Goal for MgIn4CdS8 (F-43m): find the share of In replaced by Al that gives a formation energy of −0.9188 eV/atom, to within 0.0200 eV/atom. Runs are done in VASP at the r2SCAN level. Runs can be done only at 0, 25, 50, 75 and 100 %.

Run 1, at 25 %, yields −0.9986 eV/atom.

Too low so far, and one run does not show which way to go. A second run at 0 % gives −0.9282 eV/atom. This meets the target of −0.9188 eV/atom. Search ends.